Using GPAW with PBEsol, I searched for the pressure at which the density of LuMn4Al8 (I4/mmm) comes to 5.659 g/cm³, within 0.010 g/cm³. Calculations were possible at 0, 2, 4 and 8 GPa, and at no other settings.

At 0 GPa the result is 5.508 g/cm³. Pressure raises the density. Given that the value is too low, 2 GPa is the sensible next setting, and it gives 5.582 g/cm³. The last two runs, joined by a straight line, hit the target at roughly 4.1 GPa. 4 GPa is the nearest setting I can use, and it gives 5.654 g/cm³. That meets the target of 5.659 g/cm³ within the tolerance. The search is finished.